**Biaxial strain in the (010) plane as a means of setting the volume per atom of Al2Ga2SbAs2P (Aem2)**

For Al2Ga2SbAs2P (Aem2), the biaxial strain in the (010) plane is sought that yields a volume per atom of 22.161 Å³, with a tolerance of 0.070 Å³. Answers are obtained from PBEsol calculations carried out with VASP. Runs could be performed exclusively at -4.5, -3, -1.5 and 0 %, and no intermediate settings were considered.

The first run, at 0 %, gives 23.538 Å³. The current value is too high. As stretching a crystal usually gives it more volume, the appropriate next setting is -1.5 %, for which the calculation returned 23.059 Å³. From a linear estimate through the last two points, the target is expected near -4.3 %. We therefore run at -4.5 %, the closest available setting, and obtain 22.206 Å³. This meets the target: at -4.5 %, the value is 22.206 Å³, after three runs in total.